### Finding the right strain along [010] under uniaxial stress for a chosen density in CuAu2Sn3 (C2/m)

The goal is a density of 10.114 g/cm³ for CuAu2Sn3 (C2/m), give or take 0.004 g/cm³. The question is what strain along [010] under uniaxial stress gets there. We use MACE-MPA-0 calculations in MACE to find out. Runs were possible at a fixed set of settings only. These were -2, -1, 0, +1 and +2 %.

At +1 %, the calculation gives 10.049 g/cm³.

The search tries -1 % next and gets 10.092 g/cm³. The reason for this choice is simple. The value was too low, and stretching a crystal usually lowers its density.

A linear estimate from the last two results points to about -2.0 %. We run the closest setting, -2 %, and get 10.113 g/cm³.

That meets the target of 10.114 g/cm³, so the search is over.